At which pressure does the maximum zone-centre phonon frequency without LO shift of SiS2 (Ibam) reach 628 cm⁻¹, within 2 cm⁻¹? We answer this with PBE+D3(BJ) calculations in VASP. Runs can be performed at 0, 2, 4 and 8 GPa, but not at any intermediate setting.

At 0 GPa, the first result is 612 cm⁻¹.

A value that is too low at an end setting leaves only one direction open. Moving that way, we try 4 GPa next and find 629 cm⁻¹.

This matches the target of 628 cm⁻¹ within the tolerance, so the search ends.

Interpolated between the runs, 628 cm⁻¹ is reached at roughly 3.76 GPa.